Using PET-OMat-S in UPET, I searched for the pressure that brings the lattice parameter c of TaMo5N6 (C2/m) to 7.553 Å, within 0.002 Å. The settings are limited to 0, 2, 4 and 6 GPa, so any run has to use one of them.

I began with a run at 2 GPa and got 7.577 Å. At this point the result was too high. It is known that pressure usually shortens the lattice parameters, and that told me which side to search on. The next setting was 4 GPa, with a result of 7.565 Å.

Drawing a straight line through the last two results, I expected the target near 6.0 GPa. The closest setting I could use was 6 GPa, which gave 7.552 Å. Since this lies within the tolerance, no further runs were needed. The search took three runs in total.